At which biaxial strain in the (010) plane does the Fermi velocity of TaWN2 (Pmm2) reach 4.862 ×10⁵ m/s, within 0.009 ×10⁵ m/s? Runs with AM05 in Elk 10.4.9 answer this. The structures used here had earlier been relaxed with PBE. The choice is limited to 0, +1, +2 and +3 %, since calculations are possible at these settings and at no others.

The first run, at 0 %, gives 4.974 ×10⁵ m/s.

The opening run, at the extreme setting, gave a value above the target. That leaves settings on a single side, and +2 % came next, with a result of 4.860 ×10⁵ m/s. Since the result is within the tolerance, the search ends.